# Screening of crystals that contain silicon by band gap

Among 13 crystals that contain silicon, the aim is to find one whose band gap equals 2.3 eV to within 0.1 eV. Candidates are calculated one after another with WC in ABINIT 10.8.3. The crystal structures used in these calculations had previously been relaxed with PBEsol. The following table gives the known mean atomic mass of every candidate.

<table>
<tr><th>candidate</th><th>structure</th><th>mean atomic mass (u)</th></tr>
<tr><td>MgSiN2</td><td>I-42d</td><td>20</td></tr>
<tr><td>SiC</td><td>P6_3mc</td><td>20</td></tr>
<tr><td>Si3N4</td><td>Fd-3m</td><td>20</td></tr>
<tr><td>Ge2SiN4</td><td>Imma</td><td>33</td></tr>
<tr><td>PtIrSi2</td><td>Pmn2_1</td><td>111</td></tr>
<tr><td>SiP2O7</td><td>P6_3/m</td><td>20</td></tr>
<tr><td>CaSi2</td><td>R-3m</td><td>32</td></tr>
<tr><td>CaSi2</td><td>CdI2 type</td><td>32</td></tr>
<tr><td>SiGe3</td><td>P3m1</td><td>61</td></tr>
<tr><td>HfSiSn2O8</td><td>Cmm2</td><td>48</td></tr>
<tr><td>CaSi2</td><td>I4_1/amd</td><td>32</td></tr>
<tr><td>SiGe</td><td>P3m1</td><td>50</td></tr>
<tr><td>NbSi7C8</td><td>P3m1</td><td>24</td></tr>
</table>

Within crystals that contain silicon, earlier results link a higher mean atomic mass to a smaller value of band gap in most cases. The candidates are chosen accordingly.

1. The search starts with Si3N4, whose band gap comes out as 3.3 eV.
2. This result is too high, so the next candidate has a higher mean atomic mass: Ge2SiN4, with 33 u. It gives 2.3 eV.

This is the crystal that was looked for, and the search ends.